The question is at which biaxial strain in the (001) plane the mean nearest-neighbour distance of Mn2CuAgSb2 (P-4m2) reaches 2.7073 Å, within 0.0010 Å. I answered it with PBEsol calculations in VASP. Settings other than -0.75, 0, +0.75 and +1.5 % cannot be run.

Starting at 0 % gives 2.6982 Å. The value so far is too low. Since stretching a crystal usually moves its atoms apart, the next run was +1.5 %, which gave 2.7078 Å. That is within the tolerance of the target, so the search ends here.